At which pressure does the basal-plane lattice thermal conductivity at 300 K of NaTlO2 (R-3m) reach 5.7 W/(m K), within 0.1 W/(m K)? This is determined here through PET-OMAD-S calculations in UPET 0.3.1. The runs were restricted to 0, 1.5, 3 and 4.5 GPa, and no other settings can be evaluated.

Starting at 0 GPa, the value obtained is 5.2 W/(m K).

An extreme setting was used for the first run, and the resulting value fell short of the target. The remaining settings all lie on one side of it. Of these, 3 GPa came next and gave 6.3 W/(m K).

The straight line through the previous two results meets the target at about 1.4 GPa. Taking the nearest available setting, 1.5 GPa, the value obtained is 5.8 W/(m K).

This meets the target within the tolerance. The search concludes after three runs.